**Finding a match for a given maximum zone-centre phonon frequency without LO shift in crystals with the wurtzite structure**

There are 11 crystals with the wurtzite structure. We need one with a maximum zone-centre phonon frequency without LO shift of 332.43 cm⁻¹ within 20.00 cm⁻¹. Each candidate is run separately with PBE in CP2K 2026.2.

Bulk modulus for each candidate, known from earlier calculations:

\begin{tabular}{lr}
\hline
candidate & bulk modulus (GPa) \\
\hline
BN & 366.0 \\
SiGe & 73.6 \\
GaN & 170.6 \\
AlP & 82.2 \\
HgS & 49.8 \\
SiSn & 54.0 \\
AlAs & 66.6 \\
ZnSe & 56.5 \\
SiC & 213.1 \\
InAs & 48.4 \\
WN & 302.5 \\
\hline
\end{tabular}

The choice follows a trend seen in earlier results. For crystals with the wurtzite structure, those with a higher bulk modulus mostly have a higher maximum zone-centre phonon frequency without LO shift. The first run is on GaN. It gives 655.00 cm⁻¹. Too high, so we look for a lower bulk modulus. InAs has 48.4 GPa. It gives 202.50 cm⁻¹. A straight line through the last two results puts the target at a bulk modulus of about 83.5 GPa. Of those left, AlP comes nearest (82.2 GPa). It gives 428.31 cm⁻¹. The last two results, on a straight line, point to a bulk modulus of about 67.8 GPa. AlAs (66.6 GPa) is nearest and gives 349.96 cm⁻¹. This is the crystal in question, and the search is done.